**Which of the crystals that contain titanium has the wanted electronic permittivity**

Among 14 crystals that contain titanium, which has an electronic permittivity of 4.873? We accept a deviation of 0.090. The electronic permittivity comes from PBEsol calculations in the unnamed code, one candidate at a time. Each candidate's band gap, taken from earlier calculations:

```
candidate   structure  band gap (eV)
Ba3HfTi2O9       Cmmm            2.1
TiSiO4          I-4m2            2.2
Ba3Ti2SnO9      P-3m1            2.6
HfTiZn2O6          R3            3.1
Ba3Ti2SnO9       Cmmm            2.4
La2MgTiO6         R-3            3.3
TiO2         P4_2/mnm            1.9
TiO2             Pbca            2.3
ZrTiZn2O6          R3            3.1
SrTiO3           P4mm            1.9
MgTiZnSnO6         R3            2.8
TiGeN2O            Cc            2.6
Ba2HfTiO6       Fm-3m            2.5
Ba2CaTi3O9      P-3m1            1.8
```

Earlier results for crystals that contain titanium link the two properties: a larger band gap usually means a lower electronic permittivity. We use this to choose. Starting with Ba2HfTiO6, we obtain 5.571. This lies above the target. We move to a larger band gap and pick MgTiZnSnO6 (2.8 eV). It gives 4.888. This is the crystal we looked for.